The share of Mo replaced by W required for a given Poisson's ratio of Mo (bcc)

The question considered here is at which share of Mo replaced by W the Poisson's ratio of Mo (bcc) reaches 0.341, to within 0.001. It is answered by calculations with PET-OMAD-S in UPET 0.3.1. Calculations can be performed only at the following settings: 0, 25, 50, 75 and 100 %.

The search begins at 50 %, where the value obtained is 0.329. The value falls short of the target. One run alone does not indicate the direction of change, so a further run follows at 25 %, giving 0.336. According to a straight line through the last two points, the target lies at about 7 %. Of the available settings, 0 % is nearest. It yields 0.341. The deviation from the target is within the tolerance, and the search ends here.